# Selecting from films with (111) faces by work function

Using PBE in VASP, candidates from 13 films with (111) faces are calculated one after another to find a work function of 5.091 eV, within 0.090 eV.

The table below lists the mean nearest-neighbour distance for each candidate, taken from earlier calculations.

| candidate | crystal structure | film | mean nearest-neighbour distance (Å) |
|---|---|---|---|
| Ni(111) | – | 12 Å, Ni at the surface | 2.47 |
| Ni2Cu(111) | – | 12 Å, Cu at the surface | 2.48 |
| MgCd3(111) | Cu3Au type | 5.1 Å | 3.14 |
| W(111) | bcc | 3.6 Å | 2.48 |
| K(111) | bcc | 12.1 Å | 4.46 |
| Ir(111) | fcc | 8.9 Å | 2.70 |
| NbRu3(111) | Cu3Au type | 4.5 Å | 2.57 |
| AlAg(111) | – | 10 Å, Al at the surface | 2.85 |
| AgAuBi(111) | – | 8 Å, Ag at the surface | 2.92 |
| Ag3Pd(111) | Cu3Au type | 7.1 Å | 2.86 |
| LiZn(111) | Fd-3m | 10.7 Å | 2.62 |
| Co5Ni2(111) | – | 14 Å, Ni at the surface | 2.47 |
| MnPt3(111) | Cu3Au type | 4.5 Å | 2.73 |

In earlier results for films with (111) faces, the work function is mostly smaller where the mean nearest-neighbour distance is larger. This is used to choose the next candidate.

First in line is AlAg(111), whose work function is 4.226 eV.

The value lies below the target, so the search turns to a smaller mean nearest-neighbour distance and takes Ni(111), at 2.47 Å. This gives 5.034 eV.

This crystal is the one the search was looking for, found after two runs.